At which biaxial strain in the (001) plane does the band gap of HfO2 (P2_1/c) reach 4.03 eV, within 0.01 eV? This is answered here by calculations with PBE in VASP. For reference, the available settings are -1.5, -0.75, 0, +0.75 and +1.5 %, and no others.

Starting at −0.75 %, the calculation gives 4.07 eV.

That lies too high. To see how the value responds, a second run follows at −1.5 %, giving 4.12 eV.

The last two points define a straight line that meets the target at about −0.15 %. At 0 %, the closest available setting, the value is 4.03 eV.

The value is now close enough to 4.03 eV, and the search ends after three runs.